**Matching a target ionisation energy within a set of films that contain gallium**

Here the aim was an ionisation energy of 5.018 eV, within 0.030 eV, among 11 films that contain gallium. Each candidate was calculated in turn at the PBE+D3 level in CP2K 2026.2. Structural relaxation had been carried out beforehand with PBEsol.

The band gap of each candidate, known from earlier calculations, is listed in the following table.

| candidate | crystal structure | film | band gap (eV) |
|---|---|---|---|
| GaAlSb2(100) | P-4m2 | 15.2 Å | 0.487 |
| GaP(110) | zinc blende | 21.1 Å | 1.062 |
| GaIn4As3P2(11-20) | R3m | 6.3 Å | 0.462 |
| AlGaInAs3(010) | Imm2 | 8.2 Å | 1.004 |
| GaIn4As2P3(11-20) | R3m | 8.3 Å | 1.190 |
| AlGaO3(100) | C2/m | 17.5 Å | 3.175 |
| Ga2In3As2P3(11-20) | R3m | 6.1 Å | 0.496 |
| Al5GaN6(10-10) | P31m | 4.7 Å | 1.949 |
| BaLiGaP2(100) | I-4m2 | 4.0 Å | 1.003 |
| Al2GaIn3N6(010) | Cm | 10.0 Å | 0.814 |
| Li2Ga2Se3S(010) | Cm | 9.8 Å | 1.050 |

Earlier results for films that contain gallium show that those with a larger band gap mostly have a higher ionisation energy, and this trend guided the choice of candidates.

For AlGaO3(100), the first candidate, the calculated ionisation energy is 6.870 eV.

With the value above the target, we turned to GaIn4As2P3(11-20), whose band gap is smaller at 1.190 eV, giving 5.099 eV.

From the last two results, a straight line meets the target at a band gap of roughly 1.099 eV. Among those left, GaP(110) is nearest with 1.062 eV, and its result is 5.332 eV.

Moving away from the target, the result of GaP(110) shows that the band gap is not the only relevant factor. We continued with further candidates. Being too high, the value calls for a smaller band gap. For Ga2In3As2P3(11-20), with 0.496 eV, the result is 5.171 eV.

Next, GaIn4As3P2(11-20) was chosen for its smaller band gap of 0.462 eV, since the previous value was too high. It yields 5.031 eV.

With this result within the tolerance, the crystal meets the target of 5.018 eV, and no further candidates were examined.